A crystal with a target band gap among crystals of space group P-31c

The question is which of 11 crystals of space group P-31c has a band gap within 0.3 eV of 7.5 eV. Calculations with PBE in VASP are made for one candidate after another.

The candidates are listed below together with their mean nearest-neighbour distance. Each value is taken from earlier calculations.

| candidate | mean nearest-neighbour distance (Å) |
|---|---|
| LiZnAlF6 | 1.8815 |
| Li2MnF6 | 1.8896 |
| CaLiGaF6 | 1.9830 |
| Cu5HgSbO6 | 1.9735 |
| LiMgAlF6 | 1.8755 |
| Ag5HgSbO6 | 2.1307 |
| SrLiAlF6 | 1.9273 |
| K2TaNbO6 | 2.1379 |
| BaLiGaF6 | 2.0263 |
| Au5HgSbO6 | 2.1405 |
| CaLiInF6 | 2.1052 |

Among crystals of space group P-31c, a larger mean nearest-neighbour distance mostly goes with a smaller band gap, as earlier results show. The search uses this to choose the next candidate.

The first candidate, CaLiInF6, gives 5.4 eV. A result that is too low calls for a smaller mean nearest-neighbour distance. The candidate BaLiGaF6 has 2.0263 Å. It yields 6.2 eV. A straight line through the last two results puts the target at a mean nearest-neighbour distance of about 1.8981 Å. Of the crystals left, Li2MnF6 comes nearest (1.8896 Å) and gives 2.5 eV. Contrary to expectation, Li2MnF6 lies further from the target. This shows that the mean nearest-neighbour distance alone does not decide the outcome. Since the result is too low, LiMgAlF6 is chosen next for its smaller mean nearest-neighbour distance of 1.8755 Å. It yields 7.6 eV. This crystal is therefore the one that was sought.